Locating a target effective electron mass within a set of crystals that contain nitrogen

Among 9 crystals that contain nitrogen, we searched for one with an effective electron mass of 0.430 mₑ, within 0.030 mₑ, calculating one candidate at a time with VASP 6.6.1 at the PBE level.

Table entries below give the minimum direct gap of each candidate as known from earlier calculations.

| candidate | structure | minimum direct gap (eV) |
|---|---|---|
| ScAl4GaN6 | P3m1 | 3.08 |
| YSc2Al2GaN6 | C2 | 1.81 |
| AlNO4 | P3_221 | 5.44 |
| ScAl5Ga2N8 | P-42m | 3.30 |
| NaNO3 | R3m | 2.59 |
| B2PN | P3m1 | 0.92 |
| YSc4Al2InN8 | Cm | 2.36 |
| Ga3AlN4 | R-3m | 1.43 |
| Ca3In2N4 | C2/c | 0.84 |

Since earlier results for crystals that contain nitrogen show that a larger minimum direct gap mostly goes with a larger effective electron mass, the candidates are chosen with this in mind. We began with Ga3AlN4, whose effective electron mass comes out as 0.259 mₑ. The value lies below the target, and the next candidate, YSc2Al2GaN6, has a larger minimum direct gap of 1.81 eV. It yields 0.418 mₑ. Since this lies within the tolerance, this crystal is the one that was looked for, and two runs were needed in all.